This memo describes a search among 12 crystals that contain arsenic for a crystal whose minimum optical phonon frequency is 101.97 cm⁻¹, within 3.00 cm⁻¹. Each candidate is calculated in turn with PBEsol in Quantum ESPRESSO.

The following table gives the bulk modulus of the candidates, based on earlier calculations.

| candidate | structure | bulk modulus (GPa) |
|---|---|---|
| Al4As3P | Pmm2 | 75.42 |
| Na3AsSe4 | I-43m | 22.63 |
| Al4As3P | P-4m2 | 75.55 |
| NaSnAs | P6_3mc | 29.59 |
| Ca3AsI3 | Pm-3m | 33.28 |
| BaPb2As2 | P-3m1 | 36.86 |
| Al3In2As3P2 | R3m | 69.85 |
| AlAs | wurtzite | 72.30 |
| ZrCoAs | half-Heusler | 167.02 |
| Al4AsP3 | R3m | 82.99 |
| PtAs2 | Pa-3 | 157.20 |
| KHgAs3O6 | R3 | 28.48 |

Earlier results for crystals that contain arsenic show that those with a higher bulk modulus mostly have a higher minimum optical phonon frequency. This guides the choice of candidates.

A first calculation for Al4AsP3 gives a minimum optical phonon frequency of 67.46 cm⁻¹.

That is too low. A candidate with a higher bulk modulus is needed, so PtAs2 (157.20 GPa) comes next and gives 100.85 cm⁻¹.

The result lies within the tolerance, which makes this the crystal the search set out to find.